This section looks at the volume per atom of Li2NbBiO6 (R3). We look for the biaxial strain in the (10-10) plane where it equals 11.611 Å³, within 0.030 Å³. All runs use MACE-MPA-0+D3(BJ) in MACE 0.3.16. Only the following settings are possible for the runs: -2, -1, 0, +1 and +2 %.

The first result, at 0 %, is 11.319 Å³. It is known that stretching a crystal usually gives it more volume. The current value is too low, so the next setting was +2 %. This run gave 11.623 Å³. This is within the tolerance of the target, so the search ends.